Target: a density of 6.164 g/cm³ for Sr3HfTiO7 (I4mm), within 0.020 g/cm³. The setting varied is biaxial strain in the (110) plane, and the density is calculated with r2SCAN using VASP 6.6.1. Runs are available only at -2, -1, 0, +1 and +2 %.

At +1 %, the starting point, the result is 5.932 g/cm³. So far the value is too low, and stretching a crystal usually lowers its density. On that basis -1 % is next. Outcome: 6.090 g/cm³. On a linear estimate the target lies at about -1.9 %. Running at the nearest available setting, -2 %, yields 6.172 g/cm³. That is within tolerance of the target, so the search stops here.